Which of 8 crystals that contain germanium has an effective hole mass of 0.378 mₑ, within 0.060 mₑ? The effective hole mass is calculated for one candidate at a time, with PBEsol+U in VASP.

For each candidate, the band gap has already been calculated. These values are collected in the following table.

| candidate | band gap (eV) |
|---|---|
| MgZnSiGeP4 (I-4) | 1.232 |
| Ti3GeO8 (P2/m) | 1.928 |
| Zn2SiGeP4 (I-4) | 1.045 |
| GeSn3O8 (P2/m) | 0.821 |
| Mg2SiGeP4 (I-4) | 1.288 |
| Si3GeO8 (P2/m) | 3.674 |
| HfSi2GeO8 (Immm) | 2.329 |
| Hf3GeO8 (P2/m) | 2.477 |

Since earlier results for crystals that contain germanium show that a larger band gap mostly comes with a larger effective hole mass, the candidates are chosen with this in mind. The calculation for Hf3GeO8, the first candidate, yields 1.850 mₑ. Too high. We move to a smaller band gap and take Zn2SiGeP4, whose band gap is 1.045 eV. The result is 0.290 mₑ. According to a straight line through the last two points, the target lies at a band gap of about 1.126 eV. The remaining candidate closest to this is MgZnSiGeP4 (1.232 eV), giving 0.367 mₑ. The result falls within the tolerance, and the search among the crystals stops here after three runs.